I search for the strain along [010] under uniaxial stress that brings the effective hole mass of Ge4SN4O (Cm) to 2.389 mₑ ± 0.020 mₑ, calculating with PBE+D3 in CP2K 2026.2. Structures had been relaxed with LDA prior to these runs. The settings I can compute are limited to -2, -1, 0 and +1 %.

My first run is at +1 %. It gives 2.067 mₑ. My first run used the setting at one end of the range, and its result came out too low. That leaves only settings on one side, so I ran -1 % next, which gives 2.100 mₑ.

Right direction, but too short a step. I continue to -2 % and get 2.397 mₑ. This meets the target within the tolerance, which ends the search after three runs.

The table below lists every run described above, in the order I made them.

\begin{tabular}{lr}
\hline
strain (\%) & hole mass (mₑ) \\
\hline
1 & 2.067 \\
-1 & 2.100 \\
-2 & 2.397 \\
\hline
\end{tabular}